At which pressure does the lattice parameter a of Si5Ge2C3 (Imm2) come to 3.180 Å, give or take 0.003 Å? We answer this with PBE runs in CP2K 2026.2. The available settings are limited to 0, 1.5, 3 and 6 GPa, and the answer must be sought among these.

The first run, at 6 GPa, gives 3.141 Å. With the value too low and knowing that pressure usually shortens the lattice parameters, we step over to 3 GPa. That run gives 3.171 Å. The linear estimate says about 2.1 GPa. We ran the nearest available setting, 1.5 GPa, and got 3.186 Å. So the available settings skip over the target: 1.5 GPa and 3 GPa are adjacent, their results straddle 3.180 Å, and both are outside the tolerance. Closest is 1.5 GPa at 3.186 Å. Linear interpolation between them suggests about 2.1 GPa.

To keep track, the runs just described are listed here in the order they were made.

```
pressure (GPa)  a (Å)
6               3.141
3               3.171
1.5             3.186
```